For Ge5C7 (P3m1), the volume per atom depends on the biaxial strain in the (0001) plane. The search seeks a volume per atom of 11.68 Å³, within 0.03 Å³. The calculations use the unnamed code with rVV10. The possible settings are -3, -2, -1 and 0 %. Values between them were not calculated.

The search starts at −3 %. This gives 11.26 Å³. So far the value was too low. The search moved to −2 % because stretching a crystal usually gives it more volume. This run gave 11.47 Å³. A linear estimate from the last two runs puts the target near −1.0 %. The closest setting is −1 %, which gives 11.70 Å³. This is within the tolerance, and the search ended.